The task is to determine the strain along [11-20] under uniaxial stress at which the Fermi velocity of MoP (WC type) reaches 5.855 ×10⁵ m/s, within 0.020 ×10⁵ m/s. This is addressed by calculations with PBE in FLEUR. Calculations are available only at the following settings: 0, +1.2, +2.4 and +3.6 %.

The first run, at 0 %, gives 5.999 ×10⁵ m/s.

The opening run was placed at the end of the range and returned a value above the target. This leaves candidate settings on one side only. The run at +1.2 % follows and yields 5.859 ×10⁵ m/s.

This satisfies the tolerance, and the search is concluded.